Using r2SCAN in VASP, I search for the biaxial strain in the (0001) plane at which the volume per atom of InAg9Sn2 (P-6m2) equals 19.92 Å³, within 0.05 Å³. The settings at which I am able to carry out runs are -1.5, 0, +1.5 and +3 %.

My first run is at −1.5 %. The result is 18.93 Å³. My result is too low at this point. Since stretching a crystal usually gives it more volume, the next setting should be +1.5 %. It gives 19.64 Å³. Fitting a straight line through the two latest runs, I estimate +2.7 %. At +3 %, the closest setting available, the value is 19.94 Å³. That meets the tolerance, and the search is complete.